Setting the minimum direct gap of B2PN (P3m1) by means of strain along [1-100] under uniaxial stress

The task is to find the strain along [1-100] under uniaxial stress at which the minimum direct gap of B2PN (P3m1) reaches 1.003 eV, within 0.010 eV. Calculations with r2SCAN in VASP 6.6.1 answer this. The structures used here come from an earlier relaxation with PBEsol. Calculations are available only at 0, +0.8, +1.6 and +2.4 %.

At 0 %, the first run gives 1.083 eV.

A value that is too high came from the first run. That run used a setting at the end of the range. The remaining candidates all lie on one side. +1.6 % comes next. The result is 0.905 eV.

The last two runs define a straight line. It meets the target at about +0.72 %. The next run is at +0.8 %, the nearest available setting, and gives 1.003 eV.

The tolerance is met. The search took three runs in total.